Selecting a crystal from crystals that contain tungsten by its density

This part of the report searches 15 crystals that contain tungsten for one with a density of 8.78 g/cm³, within 0.40 g/cm³, and the density of each candidate is calculated in turn with PBE in the unnamed code. The table below lists the known mean atomic mass of all the candidates.

```
candidate  structure  mean atomic mass (u)
Co7W6           R-3m                   117
NbW2          I4/mmm                   154
AuW7           F-43m                   185
SrWN2           R-3m                    75
ScW        rock salt                   114
Al3WB2          P3m1                    48
WF3             C2/m                    60
W2Si          P6/mmm                   132
WS3           P4/mmm                    70
Ti2WN3           R32                    54
K3RuW             R3                    80
TaWSi4        P4/mmm                    80
W3B            Pm-3n                   141
TiWN2          P-6m2                    65
Al3WB2          Amm2                    48
```

Among crystals that contain tungsten, previous results suggest that when the mean atomic mass is higher, the density is mostly higher too, so this relation was used to select candidates.

Starting with AuW7, the density comes out as 14.43 g/cm³.

Since the result is too high, I chose a crystal with a lower mean atomic mass next, namely Co7W6 (117 u), and it gives 15.11 g/cm³.

Against the rule of thumb, Co7W6 moved the result further from the target, which shows that the mean atomic mass alone does not decide the outcome, and the search goes on. Since the result is too high, I chose a crystal with a lower mean atomic mass next, namely Al3WB2 (Amm2) (48 u), and it gives 6.73 g/cm³.

According to a straight line through the last two results, a mean atomic mass of about 65 u should meet the target. The closest of the remaining crystals is TiWN2, with 65 u, which gives 10.76 g/cm³.

The value is above the target, so the search moves to a candidate with a lower mean atomic mass. This is Ti2WN3, whose mean atomic mass is 54 u, and it gives 9.04 g/cm³.

This meets the target of 8.78 g/cm³ within the tolerance, so the search ends with this crystal after five runs.